## Which of the crystals that contain phosphorus has the wanted elastic constant C11

Problem: which of the 9 crystals that contain phosphorus has an elastic constant C11 of 90.8 GPa, to within 1.0 GPa? The elastic constant C11 is calculated with GFN1-xTB in tblite, one candidate at a time.

Earlier calculations give the volume per atom of each candidate, listed below.

\begin{tabular}{lr}
\hline
candidate & volume per atom (Å³) \\
\hline
Al2Ga5As5P2 (R3m) & 22.92 \\
Al2AsP (I-42d) & 21.45 \\
AlGa7As6P2 (R3) & 21.41 \\
In4SbAsP2 (I-42m) & 28.58 \\
AlP (R-3m) & 22.79 \\
In5AsP4 (I-4) & 26.86 \\
Al7As6P (R3) & 21.60 \\
B2PN (R3m) & 8.97 \\
Al2InAs2P (I-4m2) & 23.26 \\
\hline
\end{tabular}

Earlier results for crystals that contain phosphorus show that those with a larger volume per atom mostly have a lower elastic constant C11. This guides the choice. Starting with In4SbAsP2, the calculated elastic constant C11 is 74.7 GPa. The result is too low, so a crystal with a smaller volume per atom comes next: In5AsP4, with a volume per atom of 26.86 Å³. It gives 90.4 GPa. That matches the target within the tolerance, and the search is complete after two runs.